Which of 10 gallium-doped crystals had a substitution energy of 3.7 eV, to within 0.2 eV, was determined by calculating one candidate at a time with r2SCAN in the unnamed plane-wave code. Values of the change in volume per atom, taken from earlier calculations, were available for all candidates and are listed below.

| candidate | crystal structure | defect | change in volume (%) |
|---|---|---|---|
| TiAlCo2 | Heusler | Ga-doped, cell of 32 atoms | -0.05 |
| CaCuO2 | P4/mmm | Ga-doped, cell of 32 atoms | 0.88 |
| Mg2TiGeO6 | R3 | Ga-doped, cell of 40 atoms | 0.69 |
| Si3GeO8 | P2/m | Ga-doped, cell of 48 atoms | 1.72 |
| MnCo2Ge | Heusler | Ga-doped, cell of 32 atoms | -0.11 |
| AgSn2 | fluorite | Ga-doped, cell of 24 atoms | -1.41 |
| Ti2AlN | P6_3/mmc | Ga-doped, cell of 32 atoms | -0.16 |
| YMgAg | P-62m | Ga-doped, cell of 27 atoms | -0.40 |
| MgZnO2 | P3m1 | Ga-doped, cell of 32 atoms | 0.90 |
| ZnCdTeSe | Cm | Ga-doped, cell of 24 atoms | 1.60 |

The choice of candidates followed earlier results for gallium-doped crystals, in which a larger change in volume per atom mostly came with a higher substitution energy. The first candidate, Ga-doped MgZnO2, gave a substitution energy of 0.4 eV. Since the value was below the target, the search moved to a larger change in volume per atom with Ga-doped Si3GeO8, at 1.72 %, which gave 4.4 eV. The linear estimate from the last two results pointed to a change in volume per atom of about 1.58 %, and Ga-doped ZnCdTeSe, whose change in volume per atom was 1.60 %, came closest of the remaining crystals. It gave 1.1 eV. The search was stopped at this point. Judged by the results and by the rule behind the search, the crystal sought should have had a change in volume per atom from 1.60 % to 1.72 %. None of the untried candidates lay within these bounds. The closest value recorded, 4.4 eV, belonged to Ga-doped Si3GeO8.